Locating a target longitudinal speed of sound within crystals that contain oxygen

The search concerns which of 12 crystals that contain oxygen has a longitudinal speed of sound of 6.111 km/s to within 0.200 km/s. Candidates are evaluated one by one using r2SCAN in VASP.

Earlier calculations provide the volume per atom of every candidate, and these values are collected below.

```
candidate,structure,volume per atom (Å³)
ScGaCu2O4,P-3m1,11.91
CuO,P4_2/mmc,10.79
HfSiGeSnO8,Pmmm,10.57
Ba2TiSnO6,P4mm,13.67
ReO3,ReO3 type,13.35
CaTaNO2,P4/mmm,12.81
LaYO3,P3m1,14.99
TiAl2O5,Cmcm,10.15
BeO,P4_2/mnm,7.14
Zr2CO,P4/mmm,12.50
Ba2InSbO6,P4/mmm,14.48
BaCrO3,cubic perovskite,12.05
```

The choice of candidates is guided by earlier results for crystals that contain oxygen, in which those with a larger volume per atom mostly show a lower longitudinal speed of sound.

1. Calculation of the first candidate, BeO, gives 11.623 km/s.
2. The value exceeds the target, so a candidate with a larger volume per atom is chosen. For Ba2TiSnO6 (13.67 Å³), 6.530 km/s is obtained.
3. A straight line through the last two results places the target at a volume per atom of about 14.21 Å³. Of the remaining candidates, Ba2InSbO6 (14.48 Å³) lies closest and gives 6.027 km/s.

The target of 6.111 km/s is thus met by this crystal, and no further candidates were examined.